## Finding the right pressure for a target lattice parameter a of Si5SnC6 (C2)

The question here: at what pressure does the lattice parameter a of Si5SnC6 (C2) reach 9.7396 Å, within 0.0100 Å? We answer it with PET-OMat-S calculations in UPET. Keep in mind that the runs are limited to 0, 5, 10, 15 and 20 GPa.

Our first calculation is at 10 GPa, and it gives 9.8660 Å. The current value is too high. From physics, pressure usually shortens the lattice parameters, so the search moves on to 15 GPa. The result is 9.7971 Å.

From a linear estimate, the target should lie near 19.2 GPa. The closest setting available is 20 GPa, giving 9.7340 Å. This is within the tolerance, and no further runs are needed.